We searched 12 crystals that contain aluminium for a Young's modulus of 105.10 GPa (within 8.00 GPa). The Young's modulus of each candidate was computed in turn with PBE in VASP 6.6.1.

For reference, the table below lists the formation energy of each candidate, taken from earlier calculations.

<table>
<tr><th>candidate</th><th>formation energy (eV/atom)</th></tr>
<tr><td>AlGaInP3 (Cm)</td><td>-0.4075</td></tr>
<tr><td>ScAlIn2N4 (P2/m)</td><td>-0.5027</td></tr>
<tr><td>AlB3N4 (P-43m)</td><td>-0.9578</td></tr>
<tr><td>Al2GaInSb2As2 (Fmm2)</td><td>-0.2352</td></tr>
<tr><td>AlBPN (P3m1)</td><td>-0.7604</td></tr>
<tr><td>CaAl2 (P6/mmm)</td><td>-0.2588</td></tr>
<tr><td>ScAlO3 (R32)</td><td>-3.1970</td></tr>
<tr><td>AlInCu2O4 (P2/m)</td><td>-1.5468</td></tr>
<tr><td>AlGa2As2P (P3m1)</td><td>-0.4132</td></tr>
<tr><td>AlGa2Sb2As (Imm2)</td><td>-0.2171</td></tr>
<tr><td>ScAl2GaN4 (Pm)</td><td>-1.1671</td></tr>
<tr><td>Al6Cd4SO12 (I-43m)</td><td>-2.3422</td></tr>
</table>

Among crystals that contain aluminium, a higher formation energy has mostly gone together with a lower Young's modulus in earlier results. This trend guides which candidate we try next.

1. The search starts with ScAl2GaN4, which gives 210.47 GPa.
2. This is too high, so we turn to a crystal with a higher formation energy: ScAlIn2N4, whose formation energy is -0.5027 eV/atom. It gives 267.99 GPa.
3. ScAlIn2N4 does not follow the rule of thumb: its result lies further from the target, so the formation energy is not the whole story. The search continues. Being above the target, this calls for a candidate with a higher formation energy. AlGa2Sb2As, at -0.2171 eV/atom, gives 77.88 GPa.
4. A linear estimate from the two latest results points to a formation energy around -0.2580 eV/atom, and CaAl2 (-0.2588 eV/atom) is the nearest candidate still left. It gives 88.77 GPa.
5. To bring the result up, we pick a crystal with a lower formation energy, namely AlGaInP3 (-0.4075 eV/atom), and obtain 105.65 GPa.

This is within the tolerance of the target value, so this crystal is the one we were looking for, found after five runs.